Find the strain along [100] under uniaxial stress at which ZrO2 (P2_1/c) has a maximum zone-centre phonon frequency without LO shift of 740.6 cm⁻¹, within 0.6 cm⁻¹. The runs use PBEsol in the unnamed plane-wave code. Runs are possible only at -2.4, -1.2, 0, +1.2 and +2.4 %.

At 0 %, the first run gives 736.5 cm⁻¹.

One run below the target fixes no direction, so a second is made at +2.4 %, giving 727.8 cm⁻¹.

The last two runs, joined by a straight line, meet the target at about −1.1 %. At −1.2 %, the nearest setting, the result is 738.7 cm⁻¹.

Still short of the target in the right direction, we move further to −2.4 %. It yields 740.3 cm⁻¹.

This lies within the tolerance, so the search ends after four runs.